The aim is to find the biaxial strain in the (0001) plane at which GaCuO2 (P6_3/mmc) has a density of 6.20 g/cm³, to within 0.01 g/cm³. Each trial setting is calculated with PBEsol using the unnamed code. Runs are available at 0, +1, +2 and +3 % and at no other settings.

Starting at 0 %, we get a result of 6.30 g/cm³. The value obtained so far is too high. Since stretching a crystal usually lowers its density, the next run uses +1 %, which gives 6.20 g/cm³. With this result inside the tolerance, we stop after two runs.